Which of 9 crystals of space group Cm has a Young's modulus of 41 GPa, within 4 GPa? I calculate the Young's modulus with PET-MAD-S 1.6+D3(BJ) in UPET, one candidate at a time. The mean nearest-neighbour distance of each candidate is known from earlier calculations and is listed below.

```
candidate     mean nearest-neighbour distance (Å)
Y3Sc2GaN6                                   2.152
Sb4Te4SeS                                   2.879
Ga3In3Te2Se4                                2.550
InB5PN5                                     1.543
AlB5PN5                                     1.515
Hf4PtSe2S8                                  2.510
Bi3SbTe3Se2S                                2.884
GaB5PN5                                     1.517
Al6Sb3AsP2                                  2.460
```

The choice follows what earlier results show for crystals of space group Cm, namely that the Young's modulus tends to fall as the mean nearest-neighbour distance rises.

The first candidate is Hf4PtSe2S8, with a Young's modulus of 53 GPa. Too high, so I move to a larger mean nearest-neighbour distance and pick Ga3In3Te2Se4 (2.550 Å). The result is 41 GPa. That matches the target of 41 GPa within the tolerance, and I stop after two runs.